We are looking for a crystal among 11 crystals that contain ruthenium with a density of states near the Fermi level of 1.046 states/eV per atom, give or take 0.030 states/eV per atom. Each candidate is calculated in turn with r2SCAN in VASP. The crystal structures had been relaxed with PBE before these calculations. Here are the candidates with their known mean atomic mass:

| candidate | mean atomic mass (u) |
|---|---|
| La2AlRuO6 (C2/m) | 50.19 |
| AlRu2W (P4/mmm) | 103.24 |
| TaNbIrRu5 (Pmm2) | 121.43 |
| SrCaRu2O6 (I-42m) | 42.58 |
| Co3Ru (P-6m2) | 69.47 |
| FeRuSb2O6 (C2/m) | 49.64 |
| Ba2ZrRuO6 (Fm-3m) | 56.29 |
| TiTaRu2 (Pmma) | 107.74 |
| CoNiRuSi6 (I4mm) | 43.02 |
| CoNiRu (P3m1) | 72.90 |
| Fe5Pt2Ru (Cmmm) | 96.31 |

In earlier results for crystals that contain ruthenium, the crystals with a higher density of states near the Fermi level were mostly the ones with a higher mean atomic mass, so we use the mean atomic mass to guide the search.

1. We start with SrCaRu2O6, which gives 0.287 states/eV per atom.
2. That is too low, so we pick a crystal with a higher mean atomic mass next: AlRu2W, whose mean atomic mass is 103.24 u. It gives 0.541 states/eV per atom.
3. The result is below the target, so we move to a higher mean atomic mass and try TaNbIrRu5, at 121.43 u. It gives 1.032 states/eV per atom.

So this crystal matches within the tolerance, and the search stops here.